### Identification among crystals of space group P-6 of a crystal with a given volume per atom

The question addressed here is which of 10 crystals of space group P-6 reaches a volume per atom of 14.3 Å³, with a tolerance of 0.1 Å³. It is answered by calculating the volume per atom with PET-OMAD-S+D3(BJ) in UPET, candidate by candidate. The table below gives the known mean atomic mass for every candidate.

```json
[
  {"candidate": "Ge3Sn3N8", "mean atomic mass (u)": 49},
  {"candidate": "Si3Ge3N8", "mean atomic mass (u)": 30},
  {"candidate": "Hf3Si3N8", "mean atomic mass (u)": 52},
  {"candidate": "Hf3Ge3N8", "mean atomic mass (u)": 62},
  {"candidate": "Mg4AsBr4Cl", "mean atomic mass (u)": 53},
  {"candidate": "Zr3Ge3N8", "mean atomic mass (u)": 43},
  {"candidate": "Ti3Si3N8", "mean atomic mass (u)": 24},
  {"candidate": "Zr3Si3N8", "mean atomic mass (u)": 34},
  {"candidate": "Sc2AlB3N6", "mean atomic mass (u)": 19},
  {"candidate": "Si3C3N8", "mean atomic mass (u)": 17}
]
```

Among crystals of space group P-6, earlier results indicate that a higher mean atomic mass mostly goes with a larger volume per atom. The choice of candidates follows this trend.

1. Calculated first, Ti3Si3N8 gives a volume per atom of 11.9 Å³.
2. This lies below the target. With its higher mean atomic mass of 30 u, Si3Ge3N8 is calculated next and gives 11.2 Å³.
3. Contrary to expectation, Si3Ge3N8 gives a value further from the target. The mean atomic mass is evidently not the only factor, and the search proceeds. With the value too low, Zr3Si3N8 is chosen next for its higher mean atomic mass of 34 u. The calculation returns 13.0 Å³.
4. With the value too low, Zr3Ge3N8 is chosen next for its higher mean atomic mass of 43 u. The calculation returns 14.3 Å³.

This lies within the tolerance around the target of 14.3 Å³, so this crystal is the one sought. The search required four runs.